Screening crystals of space group Imm2 that contain sulfur by formation energy

The task is to find, among 12 crystals of space group Imm2 that contain sulfur, the one with a formation energy of −0.639 eV/atom within 0.050 eV/atom. Calculations with PET-OMat-S+D3(BJ) in UPET treat the candidates one by one. The following table lists the mean atomic mass of each candidate, which is already known.

```
candidate   mean atomic mass (u)
Zn5TeSeS3                     63
WMo3S8                        61
Zn2CdSe2S                     72
Mg5TeSeS3                     42
VReMo2S8                      57
MgZn2Se2S                     58
Ba3SrS6                       69
Cd5TeSeS3                     86
Zn5Te2SeS2                    73
W2TeS3                        99
BaSr3S6                       59
Hg5TeSeS3                    131
```

Earlier results for crystals of space group Imm2 that contain sulfur show that those with a higher mean atomic mass mostly have a higher formation energy. This guides the choice of candidates.

The first result, for Mg5TeSeS3, is −1.284 eV/atom.

The value is too low, so Zn5Te2SeS2, with a higher mean atomic mass of 73 u, comes next and gives −0.597 eV/atom.

The search ends here, after two runs, with this crystal as the answer.